Finding the biaxial strain in the (001) plane that brings Mg3Zn2O5 (C2/m) to a chosen density

At which biaxial strain in the (001) plane does the density of Mg3Zn2O5 (C2/m) reach 4.71 g/cm³, within 0.01 g/cm³? Calculations with PBE+D4 in CP2K 2026.2 answer this. We can compute the crystal only at -1.6, -0.8, 0, +0.8 and +1.6 %.

At 0 %, the calculation returns 4.80 g/cm³. The value so far is too high. Since stretching a crystal usually lowers its density, the next run moves to +0.8 %, which gives 4.75 g/cm³. A straight line through the last two runs reaches the target at about +1.44 %. The nearest available setting is +1.6 %, and it gives 4.71 g/cm³. This result lies close enough to the target of 4.71 g/cm³, and the search ends after three runs.